This search asks at which biaxial strain in its plane the minimum direct gap of BiSbS3 (single layer) reaches 1.471 eV, within 0.010 eV. PBEsol calculations in VASP answer it. For this question, the data set offers runs at 0, +0.8, +1.6 and +2.4 % and nowhere else.

At +2.4 %, the first calculation yields 1.307 eV. A value that is too low at the outermost setting leaves only one direction open. The search therefore tries +1.6 % next and obtains 1.395 eV. The last two runs, joined by a straight line, point to about +0.91 %. The closest available setting, +0.8 %, gives 1.477 eV. This lies within the tolerance, so the search stops.